Tuning the mean nearest-neighbour distance of HfTiN (Cmmm) by biaxial strain in the (100) plane

For HfTiN (Cmmm), the biaxial strain in the (100) plane is varied until the mean nearest-neighbour distance is within 0.001 Å of 2.122 Å. The runs use PET-MAD-S 1.6 in UPET 0.3.1. Results can be obtained for -3, -2, -1 and 0 %, and for no setting in between or beyond.

Starting at 0 %, the result is 2.129 Å. So far the result is too high. It is known that stretching a crystal usually moves its atoms apart. This points to −1 % as the next setting, and it gives 2.122 Å. This run is within the tolerance. No further settings are tried.